Target: a band gap of 2.21 eV, within 0.10 eV, among 14 crystals of three elements. Each candidate is calculated separately with PBE in GPAW. Lattice parameters and atomic positions come from an earlier relaxation with PBEsol.

For all candidates the mean atomic mass is available in advance, as listed below.

```
candidate                 mean atomic mass (u)
YAlO3 (cubic perovskite)                    33
K2IrF6 (P-3m1)                              43
GeSnTe2 (R-3m)                             112
YInN2 (Cm)                                  58
CoAuSn8 (C222)                             121
SnSiO4 (I4_1md)                             35
CaInSb (R3m)                                92
AlGaS3 (Cm)                                 39
Ga3InP4 (I-42m)                             56
TiWO4 (Cmmm)                                49
TaAlO4 (I4_1md)                             45
Al4Bi2O9 (Pbam)                             45
Al7GaN8 (P3m1)                              23
AgNbO3 (R3c)                                50
```

Earlier results for crystals of three elements show that those with a higher mean atomic mass mostly have a smaller band gap. This guides the choice of candidates.

First, AgNbO3 is calculated, giving 1.80 eV. The value is below the target. The next candidate, AlGaS3, has a lower mean atomic mass (39 u) and gives 1.35 eV. The result for AlGaS3 moved away from the target, against the rule of thumb. The mean atomic mass is therefore not all that counts. The search continues. Since the result falls short of the target, the search turns to Al7GaN8, whose mean atomic mass is lower, at 23 u. Its result is 3.61 eV. From the last two results, a linear estimate places the target at a mean atomic mass of about 33 u. The candidate nearest to this is YAlO3, with a mean atomic mass of 33 u. It gives 2.91 eV. Above target, so the next choice is SnSiO4, with a higher mean atomic mass of 35 u. It yields 2.20 eV. With a deviation from 2.21 eV inside the tolerance, this crystal is the one sought.